Finding the biaxial strain in the (0001) plane at which AlGa2N3 (P3m1) reaches a chosen mean nearest-neighbour distance

Using UPET with PET-OMAD-S, several runs were made to find the biaxial strain in the (0001) plane at which AlGa2N3 (P3m1) has a mean nearest-neighbour distance of 1.910 Å, allowing a difference of 0.001 Å. Calculations can only be carried out at the following settings: -1, 0, +1 and +2 %.

Starting at 0 %, the calculated value is 1.919 Å.
Because stretching a crystal usually moves its atoms apart, and the value at this point is too high, it makes sense to move to −1 %. This run gave 1.910 Å.
This is within the tolerance of the target, so the search ends here.